**Finding the pressure that gives SiO2 (P3_221) the wanted electronic permittivity**

The question here is at which pressure the electronic permittivity of SiO2 (P3_221) reaches 2.456, within 0.007. I answer it with calculations using r2SCAN in the unnamed code. Runs are possible only at the following settings: 0, 1.5, 3 and 6 GPa.

First run: at 0 GPa, the value is 2.380.
The value from the first run, taken at an end of the range, was too low. The settings left to try all lie on the same side of it. Of these, 1.5 GPa is next, with a result of 2.423.
Linearly, the last two runs point to about 2.7 GPa. The run at 3 GPa, as close as the settings allow, gives 2.460.
The target of 2.456 is now met within the tolerance, so the search ends after three runs.